**Debye temperature across crystals of three elements and choice of a crystal with the wanted value**

Calculations with r2SCAN+D4 (unnamed code) were run on one candidate after the other to find which of 9 crystals of three elements has a Debye temperature of 260.19 K, with a tolerance of 10.00 K. The table that follows gives the mean atomic mass of each candidate, known in advance.

| candidate | mean atomic mass (u) |
|---|---|
| Al4AsP3 (Amm2) | 34.47 |
| K3SI (R3) | 55.25 |
| ZnCdO2 (P3m1) | 52.45 |
| CaMg2As2 (P-3m1) | 47.71 |
| CaMg2N2 (P-3m1) | 23.34 |
| InAgS2 (R-3m) | 71.70 |
| K4Br3Cl (Im-3m) | 53.94 |
| Li3SI (R3) | 35.96 |
| LuGaO3 (R-3) | 58.54 |

In earlier results for crystals of three elements, a higher mean atomic mass usually came with a lower Debye temperature. Candidates were selected with this in mind.

To begin, LuGaO3 is taken, giving a Debye temperature of 431.29 K.

Too high. A crystal with a higher mean atomic mass is chosen, InAgS2 (71.70 u), and gives 253.77 K.

This matches 260.19 K within the tolerance, and the search ends with this crystal.